For Ta2O5 (Cmmm), the task is to tune the pressure until the maximum zone-centre phonon frequency without LO shift is 869.32 cm⁻¹ to within 3.00 cm⁻¹. The calculations were done with PBEsol in GPAW 26.7.0. Runs are limited to 0, 2.5, 5 and 7.5 GPa, and no other settings are available.

I started at 7.5 GPa and got 901.82 cm⁻¹. That first value was too high, and because it came from the setting at the edge of the range, there's just one direction left to try. 5 GPa came next and gave 884.81 cm⁻¹. A straight-line fit to the last two runs points to about 2.7 GPa. The nearest setting is 2.5 GPa, with a result of 867.34 cm⁻¹. This one is inside the tolerance, which ends the search.